## Picking from crystals of space group Cm by volume per atom

Among 15 crystals of space group Cm I want to find one with a volume per atom of 29.8 Å³, within 0.7 Å³. The volume per atom is computed with PET-OMat-S in UPET for one candidate after another.

The following table gives the mean atomic mass of the candidates, which is known beforehand.

| candidate | mean atomic mass (u) |
|---|---|
| GeSn6C | 99.6 |
| Si3Ge5SnPb | 77.3 |
| Al3In2Sb3As2 | 82.6 |
| Ga4Sb2AsP | 78.5 |
| Zn3CdSe4 | 78.1 |
| TaNb4VC2N4 | 57.0 |
| Al6Co2Ni3Cu | 43.3 |
| Al5Cu4Ag | 49.7 |
| NiCu4Ag | 70.1 |
| Sc2FeBiO6 | 45.1 |
| Ga2In2AsP3 | 67.1 |
| Zn4Te2SeS | 78.5 |
| Ba4Y2ScGaSe10 | 90.6 |
| Sc4In3N7 | 44.5 |
| ZrHf5CN5 | 88.8 |

Within crystals of space group Cm, earlier results point to a trend: the mean atomic mass and the volume per atom mostly increase together. I choose the next candidate with this in mind.

Starting with Ga4Sb2AsP, I get 25.9 Å³. That is too low, so I turn to a crystal with a higher mean atomic mass: ZrHf5CN5, at 88.8 u. It gives 11.9 Å³. With ZrHf5CN5 the value went the wrong way, contrary to the rule of thumb. Clearly the mean atomic mass does not decide everything, and the search continues. Since the value lies below the target, I choose a crystal with a higher mean atomic mass. This is GeSn6C (99.6 u), which gives 29.3 Å³. This is near enough to 29.8 Å³, and I take this crystal as the one sought.